# Finding a crystal with a given extinction coefficient at 193 nm among crystals of four elements

To find which of 8 crystals of four elements reaches an extinction coefficient at 193 nm of 2.65 within 0.07, candidates are calculated in turn with TASK in VASP. Structural relaxation was carried out in advance with HSE06, and the values were calculated for those structures. The table below gives the band gap of each candidate, taken from earlier calculations.

| candidate | band gap (eV) |
|---|---|
| Mg4ZnHgAs4 (P3m1) | 1.05 |
| MgBeGe2P4 (I-4) | 1.82 |
| CuBSeS (I2_12_12_1) | 2.18 |
| AlGaTeS2 (Pmm2) | 3.26 |
| LaYAl2O6 (P4/mmm) | 4.51 |
| Ba2TaBiO6 (C2/m) | 3.47 |
| Ti2SnPbO6 (I4mm) | 1.99 |
| AlGaTeS2 (Imm2) | 2.98 |

Among crystals of four elements, a larger band gap has mostly gone together with a lower extinction coefficient at 193 nm in earlier results, and the search uses this as a guide.

We begin with AlGaTeS2 (Imm2), for which the calculation gives 1.30.

The result lies below the target, so the next choice is Mg4ZnHgAs4, with a smaller band gap of 1.05 eV. This gives 2.62.

That value is close enough to the target of 2.65, so this crystal is the one sought.